### Target mean nearest-neighbour distance of GeO2 (P4_2/mnm): determination of the thickness of a film with (100) faces

The thickness of a film with (100) faces is sought at which GeO2 (P4_2/mnm) has a mean nearest-neighbour distance of 1.8686 Å within 0.0020 Å. Each run is a PBEsol calculation in GPAW. Settings other than 4.4, 6.6, 8.8 and 11.1 Å are not available.

First run: 6.6 Å, with 1.8566 Å. Too low, with no direction known from one run. A second run at 8.8 Å gives 1.8630 Å.

The change went the right way but not far enough. At 11.1 Å, further on, the result is 1.8681 Å. The target 1.8686 Å is met within the tolerance, which ends the search after three runs.

Below, the same runs appear in the order in which they were carried out.

| thickness (Å) | mean nearest-neighbour distance (Å) |
|---|---|
| 6.6 | 1.8566 |
| 8.8 | 1.8630 |
| 11.1 | 1.8681 |